## Finding the share of Ru replaced by Mn that gives Ru4Si3Ge (R3) a chosen lattice parameter a

At what share of Ru replaced by Mn does the lattice parameter a of Ru4Si3Ge (R3) come to 6.696 Å, within 0.004 Å? To answer this, we carried out MACE-MPA-0 calculations with MACE. The setting can take only the values 0, 6.25, 12.5 and 25 %, and no other values were available for the calculations.

The first run, at 12.5 %, gives 6.684 Å. Because the value is too low and one run gives no direction, we made a second run at 0 %. This yields 6.715 Å.

A straight line through the last two runs reaches the target at about 7.7 %. The nearest available setting is 6.25 %, which gives 6.697 Å. That result lies within the tolerance, so the search stops after three runs.